### Selecting from sheets that contain tellurium by minimum direct gap

Target: a minimum direct gap of 0.949 eV, tolerance 0.020 eV, among 8 sheets that contain tellurium. The calculations use rev-vdW-DF2 in VASP and treat one candidate at a time.

Each candidate already has a calculated mean nearest-neighbour distance. The values are these:

```
candidate	form	mean nearest-neighbour distance (Å)
BiSb5Te9	single layer	3.0436
In6TeSe2S3	single layer	2.6028
W2Te3Se	2 layers	2.6429
GaBi2SbTe6	single layer	2.9303
Ga2InTeSe2	2 layers	2.5556
WTeS	single layer	2.5326
ZnBi2Te4	single layer	2.9901
WMoTe2S2	2 layers	2.5126
```

Among sheets that contain tellurium, earlier results show that a larger mean nearest-neighbour distance mostly goes with a smaller minimum direct gap. This guides the choice.

The first calculation treats W2Te3Se and yields 1.060 eV. The value is too high. Next comes ZnBi2Te4, with a larger mean nearest-neighbour distance of 2.9901 Å, and it gives 0.996 eV. That is too high, so the next candidate has a larger mean nearest-neighbour distance: BiSb5Te9, at 3.0436 Å. It gives 0.961 eV. The value falls within the tolerance, which makes this the crystal the search looks for.